For MgTlH3 (cubic perovskite), the maximum zone-centre phonon frequency without LO shift depends on the biaxial strain in the (110) plane. The search seeks a maximum zone-centre phonon frequency without LO shift of 1081.2 cm⁻¹, within 1.0 cm⁻¹. The calculations use VASP 6.6.1 with PBE. The possible settings are 0, +1, +2 and +3 %. Values between them were not calculated.

The search starts at +3 %. This gives 1071.2 cm⁻¹.
A result that is too low at an extreme setting leaves settings on one side only. The search therefore continued with +2 %. This run gave 1081.7 cm⁻¹.
This is close enough to the target. The search took two runs in all.